MgCdSn2O6 (R3): determination of the biaxial strain in the (11-20) plane that yields a specified mean nearest-neighbour distance

Calculations with PBE in the unnamed code were used to establish at which biaxial strain in the (11-20) plane the mean nearest-neighbour distance of MgCdSn2O6 (R3) comes to 2.0951 Å, with a tolerance of 0.0006 Å. No settings other than -2.4, -1.2, 0, +1.2 and +2.4 % are accessible in the calculations.

The first run, at +1.2 %, gave 2.0939 Å. It is known that stretching a crystal usually moves its atoms apart. Because the current value is too low, +2.4 % was chosen next, and it yielded 2.0969 Å. Neither +1.2 % nor +2.4 % gives a result within the tolerance of the target, although 2.0951 Å lies between the two. No further settings are available between them. The best result is 2.0939 Å, obtained with +1.2 %, and the target corresponds to about +1.7 % on a straight line between the two results.